The aim is to find the strain along [0001] under uniaxial stress at which the band gap of Zn8SeS7 (P3m1) reaches 3.48 eV, within 0.01 eV. This is determined by calculations with PBE0@PBE in GPAW. The structures used here had been relaxed previously with a separate method, LDA. Calculations can be carried out only at the following settings: 0, +1, +2 and +3 %.

The initial run is made at +1 % and gives 3.58 eV.

The result exceeds the target, but one run does not indicate the direction of change. A second run at +3 % gives 3.38 eV.

The straight line through the two most recent points crosses the target at about +2.0 %. A run at +2 %, the nearest available setting, gives 3.48 eV.

This result lies within the tolerance, and the search ended.